Question: which biaxial strain in the (001) plane gives Ni2PdPtGe4 (Pm) a density of 9.712 g/cm³, within 0.020 g/cm³? It is answered by runs with r2SCAN in VASP 6.6.1. Only the following settings are available: -2, -1, 0, +1 and +2 %.

At -1 %, the first run gives 9.976 g/cm³.

So far the result is too high, and stretching a crystal usually lowers its density. This points to 0 % as the next setting. It gives 9.884 g/cm³.

Drawing a straight line through the last two results puts the target at about +1.9 %, so +2 % is run next and gives 9.706 g/cm³.

Here the result meets the target of 9.712 g/cm³ within the tolerance, and the search is finished.